This section finds the biaxial strain in the (11-20) plane at which Ti5Al2C3 (R-3m) has a density of 4.288 g/cm³, within 0.010 g/cm³. The runs use r2SCAN in the unnamed code. Runs are available only at -2, -1, 0, +1 and +2 %.

The first run, at 0 %, gives 4.160 g/cm³.

The next run uses -1 % and gives 4.226 g/cm³. This choice follows from the last result, which was too low, and from the fact that stretching a crystal usually lowers its density.

A straight line through the last two runs reaches the target at about -1.9 %. The nearest setting available is -2 %. It gives 4.293 g/cm³.

That is within the tolerance, so no further run is needed.

The following table gives every run in this section, in the order in which it was carried out.

| strain (%) | density (g/cm³) |
|---|---|
| 0 | 4.160 |
| -1 | 4.226 |
| -2 | 4.293 |